# Matching a wanted effective hole mass within single layers

PBEsol calculations in VASP, one candidate at a time, are used to find which of 10 single layers has an effective hole mass of 0.15 mₑ to within 0.02 mₑ. The table lists the minimum direct gap of each candidate, taken from earlier calculations.

| candidate | minimum direct gap (eV) |
|---|---|
| Ta2BiPS4O4 | 2.417 |
| ZrTe2I2 | 1.007 |
| Hf2SnS6 | 1.529 |
| PbS | 1.544 |
| YTeI | 2.305 |
| AlGaTl2Te2Se2 | 0.764 |
| Zr3HfSe6S2 | 0.358 |
| Ta2BiAsS4O4 | 2.212 |
| AlGaAu2Te2Se2 | 0.592 |
| Ta2BiSbS4O4 | 2.125 |

Earlier results for single layers show that those with a larger minimum direct gap mostly have a larger effective hole mass. This guides the choice of the next candidate.

The search starts at AlGaTl2Te2Se2, which gives an effective hole mass of 0.23 mₑ. The result is too high. Moving to a smaller minimum direct gap, AlGaAu2Te2Se2 at 0.592 eV gives 0.32 mₑ. AlGaAu2Te2Se2 does not follow the trend in minimum direct gap and moves away from the target. Proceeding with the remaining candidates. To bring the value down, Zr3HfSe6S2 is chosen for its smaller minimum direct gap (0.358 eV). Result: 0.17 mₑ. This crystal meets the target within the tolerance. The search stops here.